### Picking one of the crystals of space group Pm that contain nitrogen by its band gap

There are 11 crystals of space group Pm that contain nitrogen to choose from. The target is a band gap of 2.46 eV, with a tolerance of 0.10 eV. The candidates are calculated one after another with r2SCAN in VASP. The atomic positions and cells were relaxed with PBEsol beforehand.

For all candidates, the mean atomic mass is already available. The following table lists it.

| candidate | mean atomic mass (u) |
|---|---|
| Si2Ge3SnN8 | 36.1 |
| Hf3Ti2MoN6 | 67.6 |
| Al2Ga2PN3 | 33.3 |
| Al2Ga2AsPN2 | 40.9 |
| AlIn3N4 | 53.4 |
| Si5PbN8 | 32.8 |
| Si2GeSn3N8 | 42.6 |
| AlGa2BN4 | 29.2 |
| Hf3Ti2WN6 | 74.9 |
| YGa2BN4 | 36.9 |
| Hf3Ti2CrN6 | 63.9 |

Earlier results for crystals of space group Pm that contain nitrogen show a trend. Those with a higher mean atomic mass mostly have a smaller band gap. We use this to guide the choice.

The first crystal to be calculated is Hf3Ti2CrN6. It gives 0.00 eV.

The value lies below the target. A crystal with a lower mean atomic mass is therefore next. This is Si5PbN8, at 32.8 u. The result is 1.96 eV.

The last result is below the target. So I looked for a lower mean atomic mass. AlGa2BN4 has a mean atomic mass of 29.2 u and gives 3.38 eV.

After three runs, no matching crystal was found. The search rule and the earlier results set the expected mean atomic mass between 29.2 u and 32.8 u. However, no untried candidate has a mean atomic mass in this interval. The nearest result belongs to Si5PbN8, with a value of 1.96 eV.